Calculations with PBEsol in VASP are used to find the biaxial strain in the (001) plane at which TiNiSi2 (P4/mmm) has a mean nearest-neighbour distance of 2.563 Å, within 0.001 Å. Runs are possible only at the following settings: -2, -1, 0, +1 and +2 %.

A value of 2.579 Å results from the initial run at +2 %. The value obtained so far is too high. Since stretching a crystal usually moves its atoms apart, +1 % was run next, and 2.575 Å was obtained. By linear estimate, the target should be reached at about -2.0 %. The next run is therefore made at -2 %, which gives 2.564 Å. The tolerance is met, and the search is concluded after three runs.

All runs described above are listed below in the order in which they were made.

```
strain (%)  mean nearest-neighbour distance (Å)
2                                         2.579
1                                         2.575
-2                                        2.564
```